**Data for crystals of space group I-4m2 that contain silicon: locating a given Fermi velocity**

Among 12 crystals of space group I-4m2 that contain silicon, one with a Fermi velocity of 10.259 ×10⁵ m/s is wanted, to within 0.300 ×10⁵ m/s. The Fermi velocity is obtained for each candidate in turn with PBEsol, using VASP 6.6.1. The table below gives the volume per atom of each candidate, taken from earlier calculations.

| candidate | volume per atom (Å³) |
|---|---|
| TiSi | 15.46 |
| NbNiSi2 | 13.29 |
| GaSi | 16.53 |
| PdSi | 15.19 |
| PtSiGe | 16.70 |
| PtSi | 15.33 |
| InSi | 20.63 |
| SiPb | 23.43 |
| Ti2NiSi | 13.56 |
| NiPtSi | 13.74 |
| NbRuSi2 | 14.03 |
| MgCdSi | 21.66 |

The choice is guided by earlier results for crystals of space group I-4m2 that contain silicon: within that group, those with a larger volume per atom mostly show a higher Fermi velocity. The search starts with NbRuSi2, which gives 3.746 ×10⁵ m/s. Too low, so the search moves to a larger volume per atom. InSi, at 20.63 Å³, yields 10.391 ×10⁵ m/s. The search therefore ends here, after two runs, with this crystal as the answer.